The question is at which biaxial strain in the (001) plane the volume per atom of NbP (I4_1md) reaches 15.63 Å³, within 0.01 Å³. I answered it with MACE-MPA-0 calculations in MACE. The only settings I can do runs at are -0.5, 0, +0.5 and +1 %.

I started at 0 % and got 15.54 Å³. At this point the value is too low. Since stretching a crystal usually gives it more volume, I moved to +1 %, which gave 15.72 Å³. Linearly, the last two runs point to about +0.50 %. I used +0.5 %, the nearest available setting, which comes out at 15.63 Å³. That falls inside the tolerance, and the search took three runs in total.